## Finding a target minimum direct gap among crystals that contain nitrogen

The goal is a minimum direct gap of 8.29 eV, within 0.10 eV. The candidates are 10 crystals that contain nitrogen. We calculate them one after the other with RPBE, using VASP. Before these calculations, the structures were relaxed with a different method, r2SCAN.

We already know the mean atomic mass of all candidates. The table gives it.

```
candidate    structure  mean atomic mass (u)
Ca4HfN4            P-1                    44
InBN2              R3m                    38
BN            wurtzite                    12
AlN        zinc blende                    20
ScBN2              R3m                    21
AlN           wurtzite                    20
YGaIn2N4            Cm                    56
GaN           wurtzite                    42
AlBN2              R3m                    16
Ge3Sn3N8            C2                    49
```

We use a trend from earlier results. In crystals that contain nitrogen, a higher mean atomic mass usually comes with a smaller minimum direct gap. We start with AlN (wurtzite). Its minimum direct gap comes out as 4.29 eV. This is too low. So we pick a crystal with a lower mean atomic mass: BN, with 12 u. It gives 8.34 eV. The search ends here, after two runs. This is the crystal we looked for.